At which biaxial strain in the (0001) plane does the mean nearest-neighbour distance of GaIn2P3 (P3m1) come to 2.4948 Å, within 0.0008 Å? We answer this with PET-OMat-S runs in UPET 0.3.1. The setup allows runs at 0, +0.5, +1 and +1.5 % and at no other settings.

We start at 0 % and get 2.4781 Å. The value so far is too low. Since stretching a crystal usually moves its atoms apart, the next run moves to +0.5 %, which gives 2.4835 Å. Drawing a straight line through the last two points puts the target near +1.55 %. At +1.5 %, the nearest option, we obtain 2.4947 Å. The value is close enough to 2.4948 Å, so the search closes after three runs.